### Which thickness of a film with (10-10) faces gives Sc2VN3 (P-3m1) the wanted density of states near the Fermi level

Goal: a density of states near the Fermi level of 0.410 states/eV per atom for Sc2VN3 (P-3m1), within 0.002 states/eV per atom, by choice of thickness of a film with (10-10) faces. The runs are done with PBE in the unnamed code. The choice of settings is limited to 5.3, 8, 10.7 and 13.3 Å.

Starting at 10.7 Å gives 0.417 states/eV per atom. Too high, but a single point does not tell the direction. The second run, at 8 Å, gives 0.460 states/eV per atom. The wrong direction was taken. On the other side, at 13.3 Å, the result is 0.411 states/eV per atom. This falls within the tolerance. The search is complete after three runs.